## Search among crystals of space group Fm-3m by effective electron mass

Among 11 crystals of space group Fm-3m, the aim is an effective electron mass of 0.508 mₑ within 0.010 mₑ. Candidates are calculated one after another with r2SCAN in the unnamed plane-wave code.

Earlier calculations give the following values of band gap for the candidates.

```
candidate   band gap (eV)
ScPb2BiO6             2.6
Cs2InAgF6             2.8
Sr2SiGeO6             2.1
KTi2BiO6              1.9
Sr2ZrPbO6             3.2
Ba2ZrPbO6             2.8
BaSrZr2O6             3.8
Ba2SiGeO6             0.8
Cs2AlCuBr6            0.5
Ca2SiGeO6             3.0
K2NaAlF6              8.2
```

For crystals of space group Fm-3m, earlier results point to a trend: a larger band gap mostly comes with a larger effective electron mass. The choice of candidates follows it.

Starting with Sr2ZrPbO6, the calculation gives 0.385 mₑ. For BaSrZr2O6, chosen for its larger band gap of 3.8 eV after a result that was too low, the calculation gives 0.515 mₑ. That is close enough to 0.508 mₑ, so the search stops after two runs.